The target is a formation energy of −2.3417 eV/atom for ScIn3O6 (R3), with a tolerance of 0.0080 eV/atom. The setting varied is share of In replaced by Ga, and each point is calculated with r2SCAN in VASP 6.6.1. Only 0, 33.3, 66.7 and 100 % can be used as settings for the runs.

Starting from 100 % gives −2.5123 eV/atom. Since the first run, at the extreme setting, came out too low, the search can only move in one direction. 66.7 % comes next and gives −2.4471 eV/atom.

The last two runs, joined by a straight line, point to about 13 %. At 0 %, the nearest setting available, the result is −2.3452 eV/atom. The tolerance is met, and the search concludes.